At which pressure does the minimum direct gap of CdF2 (fluorite) reach 4.313 eV within 0.010 eV? Determined by calculations with rSCAN in Quantum ESPRESSO. The structures used had been relaxed with r2SCAN. Of all settings, only 0, 4, 8 and 12 GPa can be used for runs.

At 4 GPa the value is 4.193 eV.

The value is too low, and the direction is not yet known. A second run at 8 GPa gives 4.259 eV.

By a straight line through the last two runs, the target lies at about 11.3 GPa. Run at 12 GPa, the nearest available: 4.316 eV.

That matches 4.313 eV within tolerance, and the search stops here, after three runs.